r2SCAN calculations in VASP 6.6.1 are used to find at which pressure the lattice parameter a of LiZnAs (half-Heusler) equals 5.745 Å, within 0.008 Å. Calculations can be carried out only at the following settings: 0, 1.5, 3, 4.5 and 6 GPa.

A first run at 0 GPa yields 5.906 Å.
Physically, pressure usually shortens the lattice parameters. The value so far being too high, the next run uses 1.5 GPa and produces 5.859 Å.
The last two runs, joined by a straight line, put the target near 5.1 GPa. 4.5 GPa is the closest available setting and gives 5.779 Å.
Using a straight line through the last two runs, the estimate is about 5.8 GPa. The nearest setting, 6 GPa, yields 5.745 Å.
Here the result falls within the tolerance, which concludes the search.